# On the share of Hf replaced by Mn at which HfN (rock salt) attains a set lattice parameter a

Sought: the share of Hf replaced by Mn at which the lattice parameter a of HfN (rock salt) reaches 4.5253 Å, within 0.0010 Å. This is answered by calculations with PET-OMat-S in UPET 0.3.1. Runs can be performed at the following settings only: 0, 3.7, 6.25 and 12.5 %.

The search begins at 12.5 %, which gives 4.5228 Å. An extreme setting was used first and produced a result below the target. Only one side of the range is left to search. 3.7 % gave 4.5305 Å. The results at 3.7 % and 12.5 % bracket the target. At 6.25 %, in between, 4.5284 Å is obtained. The search ends without a match. Between 6.25 % and 12.5 %, which are adjacent settings, the target of 4.5253 Å is crossed, but neither result is within the tolerance. Closest: 12.5 %, giving 4.5228 Å. By linear interpolation, the target would be reached at about 9.7 %.